Selection of a crystal by mean nearest-neighbour distance among crystals of space group Fd-3m

To identify a crystal with a mean nearest-neighbour distance of 2.217 Å (tolerance 0.020 Å) among 14 crystals of space group Fd-3m, candidates were calculated sequentially with r2SCAN in VASP 6.6.1. Known values of the mean atomic mass for all candidates are given in the following table.

```
candidate  mean atomic mass (u)
RbAlO2                     36.1
ZrNbN2                     53.0
Pb2P2O7                    53.5
In2Sn2O7                   52.6
Sn3N4                      58.9
VO2                        27.6
NbW                       138.4
Ge3N4                      39.1
V2Si2O7                    24.5
La2Sn2O7                   57.0
Pb2Bi2O7                   85.9
La2Ti2O7                   44.1
Hf3N4                      84.5
Si3N4                      20.0
```

Among crystals of space group Fd-3m, a higher mean atomic mass has mostly been found together with a larger mean nearest-neighbour distance in earlier results. This trend is used to select candidates.

First run: Sn3N4, with a mean nearest-neighbour distance of 2.123 Å. Too low. Moving to a higher mean atomic mass, the next run is Pb2Bi2O7 (mean atomic mass 85.9 u), with a result of 2.207 Å. This is the required crystal. The search is complete after two runs.